**Search over shear strain between [010] and [100] for a target band gap of AlB2N3 (Cm)**

For AlB2N3 (Cm), the shear strain between [010] and [100] is sought at which the band gap equals 2.674 eV to within 0.010 eV. The runs were made in VASP with rev-vdW-DF2. Only the settings 0, +1.2, +2.4 and +3.6 % are available for the runs.

A first run was made at +3.6 %, giving 2.515 eV. The first run used an extreme setting and gave too low a value. The search can therefore proceed in one direction only, and +2.4 % is selected next. The result is 2.595 eV. The linear estimate based on the last two runs is about +1.2 %. Since +1.2 % is the nearest available setting, it was chosen, giving 2.672 eV. The tolerance is met, so the search is ended here.